## Screening crystals that contain zirconium by density of states near the Fermi level

The search asks which of 9 crystals that contain zirconium has a density of states near the Fermi level of 0.533 states/eV per atom, within 0.010 states/eV per atom. The density of states near the Fermi level is calculated with LDA+SOC in FLEUR MaX-R8.1, one candidate at a time. The calculations start from crystal structures that had previously been relaxed with PBEsol. The known mean atomic masses of the candidates are given in the table that follows.

```
candidate  structure  mean atomic mass (u)
ZrRu       CsCl type                 96.15
ZrCd2         I4/mmm                105.35
ZrAu2         I4/mmm                161.72
ZrN        NiAs type                 52.62
ZrHfN2      P6_3/mmc                 74.43
ZrNbCN        P4/mmm                 52.54
ZrN        rock salt                 52.62
ZrTaN2         P-3m1                 75.05
ZrAg2         I4/mmm                102.32
```

For crystals that contain zirconium, earlier results show that the mean atomic mass and the density of states near the Fermi level mostly rise together, with a higher mean atomic mass usually meaning a higher density of states near the Fermi level. This pattern guided which candidates were tried.

The search starts with ZrAu2, whose density of states near the Fermi level comes out at 0.553 states/eV per atom.

Since the value lies above the target, the search moves to a lower mean atomic mass and takes ZrAg2 (102.32 u), which yields 0.538 states/eV per atom.

That result matches the target of 0.533 states/eV per atom, so this crystal is the one that was sought.